The aim here is to find the pressure at which the density of TaC (rock salt) reaches 15.235 g/cm³, within 0.020 g/cm³. Calculations with LDA in SIESTA 5.4.2 provide the answer. Because runs can only be performed at 0, 2, 4, 6 and 8 GPa, the question comes down to choosing among these settings.

A first calculation at 6 GPa yields 15.170 g/cm³.

It is known that pressure raises the density. Since the value found so far is too low, the search shifts accordingly to 8 GPa, where the result is 15.248 g/cm³. That falls inside the tolerance, which brings the search to a close.